Runs with PET-OMat-S+D3(BJ) in UPET 0.3.1 are used to locate the share of N replaced by C at which the lattice parameter c of Li2MnN2 (P-3m1) equals 5.1865 Å, within 0.0010 Å. Runs can be set up at 0, 4.17, 6.25 and 12.5 %. Intermediate settings are not possible.

At 4.17 % the first run gives 5.1834 Å. Result too low, direction unknown from one point. Run at 6.25 % gives 5.1871 Å. That meets the target 5.1865 Å within tolerance. Search stopped after two runs.